Finding the biaxial strain in the (001) plane at which ZrTaCu2 (P4mm) reaches a target volume per atom

To answer at which biaxial strain in the (001) plane the volume per atom of ZrTaCu2 (P4mm) reaches 15.538 Å³ within 0.010 Å³, runs with EAM in LAMMPS 22 Jul 2025 are carried out. Within this work, runs are possible at 0, +1, +2 and +3 % and at no other settings.

With 0 % as the first setting, the result is 15.351 Å³. It is known that stretching a crystal usually gives it more volume. With the present value too low, the next run therefore uses +1 %, which yields 15.434 Å³. From a straight line through the last two points, about +2.3 % should reach the target. Running at the nearest setting, +2 %, gives 15.535 Å³. Here the tolerance is met, and the search stops after three runs in total.